### Finding the share of In replaced by Al that gives InP (wurtzite) the lattice parameter c I want

Which share of In replaced by Al brings the lattice parameter c of InP (wurtzite) to 6.7345 Å, within 0.0200 Å, can be answered with PET-OMAD-S calculations in UPET 0.3.1, and that is what was done here. Only 0, 16.7, 50, 83.3 and 100 % are available as settings for the runs.

The search begins at 83.3 %, which gives 6.4147 Å.

That is lower than wanted. To find out in which direction to move, a second run was done at 50 %, with the result 6.5652 Å.

Drawing a straight line through the two most recent points puts the target near 13 %, so the next run is at 16.7 %, the closest setting available, and it yields 6.7307 Å.

The result is within the tolerance, which ends the search after three runs.

Putting the runs together in the order they were made gives the following table.

```
share replaced (%),c (Å)
83.3,6.4147
50,6.5652
16.7,6.7307
```